### Finding a crystal with a target volume per atom among crystals that contain lead

Out of 9 crystals that contain lead, which has a volume per atom of 12.991 Å³, within 0.800 Å³? I computed candidates one after another with rSCAN in VASP 6.6.1. The table gives the mean atomic mass, known beforehand for all candidates.

| candidate | structure | mean atomic mass (u) |
|---|---|---|
| Li2PbAsN | P4/mmm | 62 |
| SrTi2PbO6 | P4/mmm | 49 |
| Pb4Se3S | Pm-3m | 137 |
| CaTi2PbO6 | P4/mmm | 44 |
| PbSb | I-4m2 | 164 |
| Pb3Te2S | I4/mmm | 151 |
| Sc2SnPbO6 | R-3 | 51 |
| CaPbS2 | R-3m | 78 |
| PbSe | rock salt | 143 |

Earlier results for crystals that contain lead show that a higher mean atomic mass mostly goes with a larger volume per atom, which guides the choice here.

Starting with CaTi2PbO6: 11.762 Å³. As the value fell short of the target, Sc2SnPbO6, whose mean atomic mass is higher at 51 u, was calculated next and gave 14.127 Å³. Since the value is too high, the next candidate is SrTi2PbO6, whose mean atomic mass is lower (49 u). Result: 12.013 Å³. Result: nothing found. To reach 12.991 Å³, the crystal would need a mean atomic mass in the range 49 u to 51 u, judging by the runs so far and the search rule. None of the candidates not yet tried lies there. The closest was SrTi2PbO6, with 12.013 Å³.